To find a crystal among 10 crystals that contain vanadium with a volume per atom of 10.32 Å³, within 0.30 Å³, the candidates were calculated one by one with PET-OMat-S, using UPET. The table below gives the mean atomic mass of every candidate, which was known beforehand.

```
candidate  structure  mean atomic mass (u)
VBC2          P6_3mc                 21.44
Li2VCo3O8       R-3m                 26.40
Ti2V2CN        I-4m2                 37.27
Li2HfVO4      P4/mmm                 38.41
VMoN2           R-3m                 43.73
V3Ir           Pm-3n                 86.26
V2SiGe3         Amm2                 57.98
Zr2VW3Si3       Amm2                 96.57
VAg8          I4/mmm                101.54
VAgTe2          R-3m                103.50
```

Among crystals that contain vanadium, earlier results had shown that a higher mean atomic mass was mostly accompanied by a larger volume per atom. I used this to choose the next candidate. Starting with V2SiGe3, the volume per atom was found to be 14.38 Å³. The result was too high. A candidate with a lower mean atomic mass was therefore chosen, Li2VCo3O8 at 26.40 u, and it gave 9.45 Å³. The last two results, joined by a straight line, pointed to a mean atomic mass of about 31.97 u. The nearest remaining candidate, Ti2V2CN with 37.27 u, gave 12.24 Å³. The closest value obtained was 9.45 Å³, for Li2VCo3O8. The results up to that point, read together with the rule used to choose candidates, indicated that the wanted crystal would have a mean atomic mass between 26.40 u and 37.27 u. Because no remaining candidate had a mean atomic mass within that range, the search was concluded after three runs without a match.